We searched 8 crystals of three elements for one with a transverse speed of sound of 2.3 km/s, within 0.1 km/s, calculating the transverse speed of sound of each candidate in turn with PET-OMAD-S in UPET 0.3.1.

The table below gives the volume per atom for each candidate, taken from calculations made earlier.

```
candidate  structure  volume per atom (Å³)
Li9BiSb2        Immm                17.477
TiTa4Mo5      P4/mmm                16.123
CaIn2Sn       P4/mmm                25.093
HfTiB2          R-3m                12.534
Ti2PtW        P4/mmm                15.220
PtSnO4          P2/m                11.485
GeSn2Pb         P3m1                33.092
TiNbAl10         R-3                15.861
```

Previous results for crystals of three elements pointed to a lower transverse speed of sound in those with a larger volume per atom, and this served as the guide for the search. We started with TiNbAl10, which gave 4.3 km/s. With the result too high, we chose CaIn2Sn, whose volume per atom of 25.093 Å³ was larger. Its calculation gave 1.9 km/s. The value fell short of the target, so the search turned to a crystal with a smaller volume per atom, Li9BiSb2 at 17.477 Å³. The result was 2.3 km/s. This was the crystal in question, found after three runs.